The aim of this search is to identify, among 9 crystals of space group P6_3/mmc, one whose static permittivity equals 12.2 to within 0.2. Each candidate was calculated individually with Quantum ESPRESSO 7.5 at the PBE level.

The band gap of each candidate, as known from earlier calculations, is listed in the table below.

```
candidate,band gap (eV)
Li3P,0.714
YCuO2,2.699
CuScO2,2.334
LiNbS2,0.693
NaCl,4.729
YAuO2,2.758
AlInO3,2.202
Li3As,0.643
LiNbO2,1.635
```

For crystals of space group P6_3/mmc, earlier calculations indicate that the static permittivity is mostly lower where the band gap is larger. This relation informed the order in which candidates were examined.

For AlInO3, taken first, the result is 11.0. The value lies below the target. The next candidate, Li3P, has a smaller band gap of 0.714 eV and yields 11.9. Being below the target, this result points to a smaller band gap. Li3As, with 0.643 eV, was therefore calculated next and gives 12.4. This crystal meets the requirement, and no further candidates were examined.